Runs with PBEsol+D3(BJ) in GPAW 26.7.0 were made to find the pressure at which SO2 (Aea2) had a minimum direct gap of 3.27 eV, within 0.02 eV. The geometries had been relaxed with a different method, HSE06+D3, prior to these calculations. The workflow allowed runs at 0, 1.5, 3 and 6 GPa and at no other settings.

A first calculation was made at 0 GPa. The result was 3.48 eV. A value that was too high came from the first run, which had used the setting at the end of the range. The search therefore continued with 1.5 GPa on the only side left, and this run gave 3.36 eV.

Following a straight line through the last two points, the target was expected at about 2.6 GPa. The next run, at 3 GPa, gave 3.27 eV. This value was accepted as within the tolerance, which ended the search.

Each run from the steps above appears in the table below, listed in the order of execution.

<table>
<tr><th>pressure (GPa)</th><th>minimum direct gap (eV)</th></tr>
<tr><td>0</td><td>3.48</td></tr>
<tr><td>1.5</td><td>3.36</td></tr>
<tr><td>3</td><td>3.27</td></tr>
</table>